One candidate at a time, r2SCAN calculations in GPAW give the effective hole mass of 12 crystals that contain gallium, until one reaches 0.33 mₑ within 0.01 mₑ. Earlier calculations provide the minimum direct gaps below for the candidates.

```
candidate      structure  minimum direct gap (eV)
GaAl3As4              Cm                    1.491
AlGaIn4As6            Cm                    0.462
AlGaIn2As4         P-42m                    0.756
LiGaSe2            I-42d                    2.696
Ga2TeSe2              P1                    1.594
Al2Ga2AsP3            Pm                    1.772
GaAs         zinc blende                    0.959
GaAl3N4             P3m1                    3.930
AlGaIn2As4            Cm                    0.715
AlGaAg2Te4           I-4                    1.170
ScAlGaInAs4           Pm                    0.996
Ga5InAs3P3          P3m1                    1.158
```

In crystals that contain gallium, earlier results link a larger minimum direct gap mostly to a larger effective hole mass. This trend guides which candidate comes next.

First, AlGaIn2As4 (Cm) is calculated: 0.12 mₑ. The value is below the target. A candidate with a larger minimum direct gap, Al2Ga2AsP3 at 1.772 eV, gives 0.33 mₑ. The result is within tolerance, and the search ends with this crystal after two runs.